The film height of ZrS2 (single layer) as a function of biaxial strain in its plane

For ZrS2 (single layer), we search for the biaxial strain in its plane that gives a film height of 2.878 Å within 0.005 Å. The runs use MACE-MPA-0 in MACE 0.3.16. Calculations are available only at -1, 0, +1 and +2 %.

Run one uses 0 % and gives 2.911 Å.

The value lies above the target. A second run, at +1 %, gives 2.878 Å and shows the direction.

The result lies within the tolerance. The search ends after two runs.